Finding the pressure that gives ZrN (rock salt) a chosen density

We want the pressure that brings the density of ZrN (rock salt) to 7.78 g/cm³, to within 0.04 g/cm³. Calculations with PBE in the unnamed code are used to find it. Only the settings -1, 0, 0.9, 2.1, 4.5, 9, 15, 22.5 and 30 GPa can be used for runs.

Our first setting is 0 GPa. The result is 7.21 g/cm³. The current value is too low. Since pressure raises the density, the next setting has to lie on the side that corrects this, which is 0.9 GPa. It gives 7.23 g/cm³. A straight line through the last two runs reaches the target at about 25.65 GPa. The nearest setting available is 22.5 GPa, which gives 7.78 g/cm³. With that, the target is reached within the tolerance and the workflow stops.